Which of 14 crystals of space group C222 has a formation energy of −3.317 eV/atom, within 0.100 eV/atom? To answer this, we calculate the formation energy of one candidate after another with PBEsol in VASP.

The table below lists the mean nearest-neighbour distance of the candidates, as obtained in earlier calculations.

```
candidate   mean nearest-neighbour distance (Å)
TiNbSi3Ge                                  2.56
PdPtPb8                                    2.87
Zn2CdTe3                                   2.69
V3Si4As2                                   2.47
InBSb2                                     2.57
Ge2Te6C                                    2.40
ZrHf2SiO8                                  1.91
Ti3MoSi8                                   2.51
ZrHfTiSnO8                                 2.01
Hf2GeO6                                    1.83
Cd2TeSe                                    2.68
In3SbP2                                    2.60
PdPtSn8                                    2.79
Y3AlGa4N8                                  2.05
```

Earlier results for crystals of space group C222 show that those with a larger mean nearest-neighbour distance mostly have a higher formation energy as well. This guides the choice of the next candidate. We begin with ZrHfTiSnO8, for which the calculation gives −2.982 eV/atom. The result exceeds the target. We therefore turn to ZrHf2SiO8, whose mean nearest-neighbour distance is smaller at 1.91 Å, and obtain −3.302 eV/atom. The value is within the tolerance of the target, and this crystal is the one sought.